A volume per atom of 16.69 Å³, within 0.20 Å³, is sought among 11 crystals of space group Cccm. The volume per atom of each candidate is obtained separately from a PBE+U calculation in VASP.

For each candidate, the table gives the mean atomic mass, which is known in advance.

```
candidate    mean atomic mass (u)
RbNiAgO2                    56.81
BaEu2Zr2Te7                126.41
KFeAgO2                     46.96
KNiAgO2                     47.53
CsNiAgO2                    66.29
CsVW2O9                     53.50
CsNaCoO2                    49.37
RbNaMnO2                    39.08
RbTlNiO2                    76.11
LiNi2SnF9                   31.85
KNaCoO2                     30.60
```

Within crystals of space group Cccm, previous results suggest that a higher mean atomic mass usually comes with a larger volume per atom, so the mean atomic mass serves as a guide.

The search opens with RbTlNiO2, for which the result is 19.41 Å³. The value is too high, which points to a lower mean atomic mass. The next choice, CsNiAgO2 at 66.29 u, yields 17.68 Å³. By a linear estimate from the last two results, the target corresponds to a mean atomic mass near 60.67 u. The closest remaining candidate is RbNiAgO2 (56.81 u), which yields 16.74 Å³. The result lies within the allowed deviation from the target, and this crystal ends the search.